For Si2SnC (Fmm2), a longitudinal speed of sound of 6.334 km/s is wanted, with a tolerance of 0.004 km/s. The strain along [001] under uniaxial stress is changed from run to run, and the longitudinal speed of sound is calculated each time with PBEsol in Quantum ESPRESSO. Runs are restricted to a fixed set of settings, namely -1, 0, +1 and +2 %.

At -1 %, the first run gives 6.381 km/s. The first run was made at an end of the range, and the value obtained was too high. Only the settings on one side therefore remain, so +1 % is tried next. It gives 6.332 km/s. The target is therefore met within the tolerance, and the search ends here after two runs.